The target is a density of 14.283 g/cm³ for HfTaN2 (Amm2), within 0.010 g/cm³. We calculate with r2SCAN in the unnamed code to locate the strain along [001] under uniaxial stress that gives it. Runs are available at 0, +1, +2 and +3 % and at no other setting.

The search begins at 0 %, which gives 14.534 g/cm³.

The value so far is too high. Since stretching a crystal usually lowers its density, the search moves to +1 %, which gives 14.453 g/cm³.

The linear estimate from the last two runs points to about +3.1 %, so we run at +3 %, the closest available setting. It yields 14.288 g/cm³.

With this the search reaches 14.283 g/cm³ within the tolerance and stops.